At which pressure does the lattice parameter a of MnCoNi6 (R-3m) come to 3.929 Å, within 0.005 Å? We settle this by calculations with MEAM in LAMMPS. Calculations are available only at the following settings: 0, 4, 8 and 16 GPa.

Starting at 16 GPa, the result is 3.888 Å.

With the result too low, we can rely on a simple physical fact: pressure usually shortens the lattice parameters. The setting that this suggests next is 8 GPa, and it gives 3.931 Å. Since this agrees with 3.929 Å within the tolerance, the search is complete after two runs.